# Tuning the mean nearest-neighbour distance of SiC (R3m) by strain along [0001] under uniaxial stress

Goal: find the strain along [0001] under uniaxial stress at which the mean nearest-neighbour distance of SiC (R3m) reaches 1.8879 Å, within 0.0004 Å. Calculated with PBEsol in the unnamed plane-wave code. Settings are limited to -0.75, 0, +0.75 and +1.5 %. Other values cannot be run.

Started at 0 %. Result: 1.8851 Å.
Value too low at this point. Stretching a crystal usually moves its atoms apart, so we try +0.75 % next. The run gives 1.8869 Å.
By a straight line through the last two points, the target lies at about +1.17 %. The run at +1.5 %, the closest setting available, gives 1.8887 Å.
+0.75 % and +1.5 % are neighbours, and the target of 1.8879 Å falls between their results. Neither is close enough. The search ends without a match. Best is +1.5 %, at 1.8887 Å. Linear interpolation gives about +1.17 % for the target.